The target is a volume per atom of 21.4 Å³, within 0.6 Å³, and the candidates are 9 crystals of space group P-3m1. Calculations with r2SCAN+rVV10 in the unnamed code are run for one candidate after another. The search is guided by the mean atomic mass, which is known for each candidate and listed here.

| candidate | mean atomic mass (u) |
|---|---|
| YIn2N3 | 60 |
| Pt2SnS6 | 78 |
| Zr3HfSe8 | 90 |
| YGa2N3 | 45 |
| Hf2SeS3 | 89 |
| ZrHf2Se6 | 102 |
| TiTl4SnF12 | 67 |
| YAl2N3 | 31 |
| Al2Ge2O5 | 31 |

The choice of candidates is guided by earlier results for crystals of space group P-3m1: there, a higher mean atomic mass mostly comes with a larger volume per atom.

The search begins with TiTl4SnF12, which gives 15.9 Å³. The last result falls short of the target, so Hf2SeS3 is calculated next, with a higher mean atomic mass of 89 u. It gives 23.2 Å³. To bring the value down, the next candidate should have a lower mean atomic mass. The choice is Pt2SnS6, at 78 u, which gives 20.1 Å³. The search over three runs did not find the crystal it was looking for. Based on the guiding rule and the values obtained, its mean atomic mass should lie between 78 u and 89 u. No untried candidate falls in this window. The value closest to the aim was 20.1 Å³, for Pt2SnS6.